At which biaxial strain in the (111) plane does the phonon-limited electron mobility at 300 K of LiZnP (half-Heusler) come to 252.9 cm²/(V s), within 2.0 cm²/(V s)? This is answered by r2SCAN calculations carried out in VASP 6.6.1. The mobility also draws on other calculations: HSE06 bands from VASP, and GGA electron–phonon couplings from Quantum ESPRESSO. Only -3, -2, -1 and 0 % are supported as settings for new runs.

At −3 %, a value of 274.2 cm²/(V s) is obtained.

With the end of the range already tried and found too high, the remaining settings all lay on one side. Of these, −1 % was chosen next. It gave 253.7 cm²/(V s).

With this, 252.9 cm²/(V s) is matched within the tolerance after two runs, and the search is closed.